We look for the biaxial strain in the (11-20) plane at which the minimum direct gap of BaCaF4 (R-3m) reaches 6.681 eV within 0.005 eV, and answer this with PBEsol calculations in Quantum ESPRESSO. Calculations are possible at -0.75, 0, +0.75 and +1.5 % and at no intermediate or further settings.

The search begins at 0 %, where the result is 6.660 eV. This lies below the target, and a single run does not show which way to go, so we make a second run at +0.75 %, which gives 6.620 eV. The result moves away from the target. A run on the other side, at -0.75 %, gives 6.678 eV. This is close enough to the target of 6.681 eV, which ends the search after three runs.